Which of 10 crystals with the Heusler structure that contain copper has a density of 6.1 g/cm³, within 0.1 g/cm³? Candidates were calculated one at a time with PET-OMat-S in UPET. Known values of the mean atomic mass for the candidates were as follows:

\begin{tabular}{lr}
\hline
candidate & mean atomic mass (u) \\
\hline
Ga2CoCu & 65.48 \\
NiCu2Sn & 76.12 \\
Sc2CuAg & 65.33 \\
Al2CoCu & 44.11 \\
TiCu2Ag & 70.71 \\
LaInCu2 & 95.21 \\
GaCoCu2 & 63.94 \\
Cu2AgSn & 88.42 \\
In2CoCu & 88.03 \\
MgZn2Cu & 54.65 \\
\hline
\end{tabular}

Previous results for crystals with the Heusler structure that contain copper indicated that the density mostly rose with the mean atomic mass, those with a higher mean atomic mass having a higher density. The search followed this. The first candidate was Ga2CoCu, with a density of 8.5 g/cm³. Being too high, the result pointed to a lower mean atomic mass. Al2CoCu (44.11 u) was calculated next and gave 5.9 g/cm³. Since the value fell short of the target, MgZn2Cu, with its higher mean atomic mass of 54.65 u, was taken next, giving 6.1 g/cm³. The crystal sought had been found, after three runs.